**Adjusting shear strain between [110] and [001] to reach a chosen band gap in CdSiAs2 (I-42d)**

Aim of this series: the shear strain between [110] and [001] giving CdSiAs2 (I-42d) a band gap of 0.896 eV within 0.008 eV, found from runs with SCAN+rVV10 in VASP. Runs were possible only at 0, +1.5, +3 and +4.5 %.

Started at 0 %. Result: 1.052 eV. The first run had used a setting at one end of the range, and its result was too high. Only settings on one side were left, so +1.5 % came next. It gave 1.031 eV. Still short of the target after a step in the right direction, so the setting was moved on to +3 %. Result: 0.978 eV. A straight line through the last two runs reached the target at about +5.3 %. The nearest available setting was +4.5 %, which gave 0.899 eV. This result was close enough to the target of 0.896 eV, within the tolerance, and the search was finished.

The full list of runs, in order of execution, is given below.

| strain (%) | band gap (eV) |
|---|---|
| 0 | 1.052 |
| 1.5 | 1.031 |
| 3 | 0.978 |
| 4.5 | 0.899 |